**Dependence of the lattice parameter a of YNbO4 (P-4m2) on pressure**

A series of MACE-MPA-0 calculations with MACE 0.3.16 was used to identify the pressure at which the lattice parameter a of YNbO4 (P-4m2) comes to 3.606 Å, within 0.004 Å. Calculations are available only at the following settings: 0, 4, 8, 12 and 16 GPa.

We began at 16 GPa, which yields 3.543 Å. It is known that pressure usually shortens the lattice parameters. As the value so far was too low, the search moved to 8 GPa, where the result was 3.576 Å.

A linear estimate from the last two results places the target near 0.7 GPa. At the closest available setting, 0 GPa, we obtain 3.618 Å. A straight line through the last two runs reaches the target at about 2.3 GPa. The nearest available setting, 4 GPa, gives 3.596 Å. Although the target of 3.606 Å is bracketed by the results at the adjacent settings 0 GPa and 4 GPa, neither result lies within the tolerance. Of the two, 4 GPa comes closest, giving 3.596 Å. Interpolating linearly between them places the target near 2.2 GPa.